### Among crystals of space group R3m that contain silicon, one crystal with the wanted maximum zone-centre phonon frequency without LO shift

Among 13 crystals of space group R3m that contain silicon, the search is for a crystal with a maximum zone-centre phonon frequency without LO shift of 431.0 cm⁻¹, allowing 20.0 cm⁻¹. Each candidate's maximum zone-centre phonon frequency without LO shift is computed in turn with SevenNet-l3i5 in SevenNet. Previous calculations have established the mean nearest-neighbour distance of all the candidates, which are summarised in the table below.

| candidate | mean nearest-neighbour distance (Å) |
|---|---|
| Pd5SiPb | 2.5509 |
| Si7GeC8 | 1.9016 |
| Zn3SiO5 | 1.8258 |
| ZrHfSiC | 2.4271 |
| HfTiSiC | 2.3154 |
| NbSiC2 | 1.9686 |
| ZnSiN2 | 1.7894 |
| TaNbSiC | 2.3266 |
| CoNiRu2Si8 | 2.3538 |
| NbSi7C8 | 1.9104 |
| NiPtRu2Si8 | 2.3895 |
| Co2Ni2RuSi10 | 2.3154 |
| Ti5AlSiC3 | 2.2477 |

The choice of candidates is guided by a trend seen in earlier results for crystals of space group R3m that contain silicon, in which a larger mean nearest-neighbour distance is mostly accompanied by a lower maximum zone-centre phonon frequency without LO shift.

The search starts with NbSiC2, which gives 728.4 cm⁻¹. Since the value is too high, the next candidate should have a larger mean nearest-neighbour distance. HfTiSiC, with 2.3154 Å, gives 568.7 cm⁻¹. The result exceeds the target, and the search turns to a larger mean nearest-neighbour distance. The choice is NiPtRu2Si8, at 2.3895 Å, which yields 385.9 cm⁻¹. A linear estimate from the last two results gives a mean nearest-neighbour distance of about 2.3712 Å. CoNiRu2Si8 is nearest among those left. Its mean nearest-neighbour distance is 2.3538 Å, and it gives 416.2 cm⁻¹. That matches the target of 431.0 cm⁻¹, so this crystal is the one being looked for.